**Workflow record: ionisation energy of TiO2 (P4_2/mnm) controlled by thickness of a film with (110) faces**

For TiO2 (P4_2/mnm), the thickness of a film with (110) faces was sought at which the ionisation energy equalled 7.462 eV to within 0.002 eV. The runs used PBE in CP2K. Only the settings 6.5, 9.7, 13 and 16.2 Å were available for the runs.

The search began at 16.2 Å, which gave 7.361 eV.

The first run sat at one end of the range of settings and fell short of the target. With settings left on one side only, 9.7 Å was chosen next. It gave 7.463 eV.

The result lay close enough to the target of 7.462 eV, so the search stopped here.